A target band gap sought across crystals that contain germanium

The aim is to identify, among 12 crystals that contain germanium, a crystal whose band gap is 1.10 eV to within 0.10 eV. Candidates are calculated one after another with G0W0@PBE using VASP 6.6.1. Structural relaxation was carried out separately, with PBEsol, before the properties were computed.

The mean atomic mass, known for all candidates, is given in the table below.

| candidate | structure | mean atomic mass (u) |
|---|---|---|
| HfPdGe | half-Heusler | 119.18 |
| ZrGeO4 | I-4m2 | 37.98 |
| SiGe2SnO8 | Pm | 35.00 |
| Si2Ge | C2/m | 42.93 |
| SiGe3 | R3m | 61.49 |
| CsGeBr3 | R3m | 89.05 |
| GeC | P6_3mc | 42.32 |
| Hf2GeO6 | P-3m1 | 58.40 |
| ZnCdGe2O6 | R3 | 41.90 |
| TiGe | zinc blende | 60.25 |
| HfSiGeSnO8 | Pm | 43.83 |
| Cs2Ge2Br3Cl3 | Cm | 75.71 |

Among crystals that contain germanium, a higher mean atomic mass has mostly gone with a smaller band gap in earlier results, and the search uses this as a guide. ZnCdGe2O6 is taken first. Its band gap comes out as 3.56 eV. To bring the result down, a crystal with a higher mean atomic mass is chosen, namely Cs2Ge2Br3Cl3 at 75.71 u, and it yields 1.47 eV. On a straight line through the last two points, the target corresponds to a mean atomic mass of approximately 81.70 u. The nearest remaining crystal, CsGeBr3 (89.05 u), gives 1.05 eV. The search therefore ends with this crystal, having required three runs in total.